### Finding the pressure that gives NbW (CsCl type) a target volume per atom

At which pressure does the volume per atom of NbW (CsCl type) reach 16.019 Å³, within 0.050 Å³? Calculations with PBE in Quantum ESPRESSO 7.5 answer this. Only the settings 0, 4, 8 and 16 GPa are available for the runs, so the answer has to be one of these.

We start at 8 GPa. The result is 16.450 Å³.

It is known that pressure lowers the volume per atom. Since the value so far is too high, this points the search toward 16 GPa, and that setting gives 15.987 Å³.

No more runs are needed, since this result is within the tolerance of the target.

Interpolated between the runs, the value would equal 16.019 Å³ at about 15.45 GPa.